### Finding the biaxial strain in the (0001) plane that gives BN (P6_3/mmc) a target minimum direct gap

At which biaxial strain in the (0001) plane does BN (P6_3/mmc) attain a minimum direct gap of 4.75 eV, within 0.02 eV? rev-vdW-DF2 calculations in Quantum ESPRESSO 7.5 address this. Runs are available at -2.4, -1.2, 0, +1.2 and +2.4 % and at no intermediate values.

At +1.2 %, the initial calculation yields 4.47 eV. The value falls short of the target. Since a single run gives no direction, we try +2.4 % next, obtaining 4.38 eV. The linear estimate from the last two runs is about -2.5 %. At -2.4 %, nearest to it, the result is 4.76 eV. Since this matches the target of 4.75 eV within the tolerance, no further runs are needed.